### Log: screening crystals of three elements by minimum direct gap

Target: a minimum direct gap of 2.59 eV, within 0.10 eV, among 11 crystals of three elements. Calculations are LDA in VASP, one candidate per run. Before these runs, the structures were relaxed with HSE06. For each candidate I already have the mean atomic mass:

```
candidate  structure  mean atomic mass (u)
CuBSe2         I-42d                  58.1
SrMg2As2       P-3m1                  57.2
MgPb2S3         Immm                  89.1
ScInS2      P6_3/mmc                  56.0
ZnSiO3           R-3                  28.3
TiSiO4          P2_1                  23.3
ZnMoO4          P2/c                  37.6
HfGeO4        I4_1/a                  52.5
Nb6PbO16        Amm2                  44.4
Zn2HgS3           P1                  71.3
CaCu2S2        P-3m1                  46.3
```

Previous results for crystals of three elements link a higher mean atomic mass with a smaller minimum direct gap in most cases, and I choose the next candidate with that in mind. First run: CaCu2S2, with a minimum direct gap of 0.99 eV. To bring the value up I chose ZnSiO3, whose mean atomic mass of 28.3 u is lower. Its result is 4.16 eV. A straight line through the last two results puts the target at a mean atomic mass of about 37.2 u. Among those left, ZnMoO4 comes nearest (37.6 u), and it gives 2.34 eV. The search turns up nothing further. What I have so far, together with the rule behind the search, places the wanted mean atomic mass between 28.3 u and 37.6 u. I have no untried candidate in that range. My closest result remains 2.34 eV, for ZnMoO4.